Which of the films with (11-20) faces meets a target surface energy?

Which of 12 films with (11-20) faces has a surface energy of 1.10 J/m², within 0.08 J/m²? To answer this, the surface energy is calculated candidate by candidate at the PET-OMat-S level using UPET 0.3.1.

The mean nearest-neighbour distance of each candidate, known from earlier calculations, is listed below.

| candidate | crystal structure | film | mean nearest-neighbour distance (Å) |
|---|---|---|---|
| AlAs(11-20) | NiAs type | 5.6 Å | 2.5156 |
| TaNb2N3(11-20) | P-6m2 | 5.9 Å | 2.1051 |
| AlCuAg2(11-20) | P3m1 | 5.7 Å | 2.5368 |
| InGaZnO4(11-20) | R3m | 5.0 Å | 1.9592 |
| MgZrN2(11-20) | R-3m | 8.0 Å | 2.1456 |
| KYS2(11-20) | R-3m | 8.1 Å | 2.7666 |
| LaY(11-20) | R3m | 3.7 Å | 3.4400 |
| Ca3SeS2(11-20) | P-6m2 | 10.0 Å | 2.7584 |
| Al2InP3(11-20) | P3m1 | 5.9 Å | 2.3838 |
| ScCuTe2(11-20) | P3m1 | 6.4 Å | 2.6534 |
| Al3GaSb4(11-20) | R3m | 8.7 Å | 2.6831 |
| Sn5Te4Se(11-20) | R-3m | 4.4 Å | 2.9224 |

In the case of films with (11-20) faces, earlier work shows that a larger mean nearest-neighbour distance is largely associated with a lower surface energy, and the search is steered accordingly.

The initial calculation, for Al3GaSb4(11-20), returns a surface energy of 0.52 J/m². Since the result lies below the target, the next candidate should have a smaller mean nearest-neighbour distance. The choice is Al2InP3(11-20) (2.3838 Å), giving 0.78 J/m². A linear estimate based on the two latest results gives a mean nearest-neighbour distance of about 2.0154 Å. The closest remaining crystal, InGaZnO4(11-20) (1.9592 Å), yields 1.08 J/m². As this matches the target within the tolerance, the crystal sought has been found and the search terminates.